This section determines the pressure for which Sn (Pm-3m) attains a density of 7.6 g/cm³, to within 0.1 g/cm³, using PBEsol calculations in Quantum ESPRESSO. The calculations are possible at the settings 0, 2, 4 and 8 GPa and at no others.

As a starting point, a run at 0 GPa yields 7.1 g/cm³.

So far the value is too low. Since pressure raises the density, the next setting should lie on the side that corrects this, and 4 GPa was chosen. It gave 7.6 g/cm³.

With this result the target of 7.6 g/cm³ is met within the tolerance, and the search ends.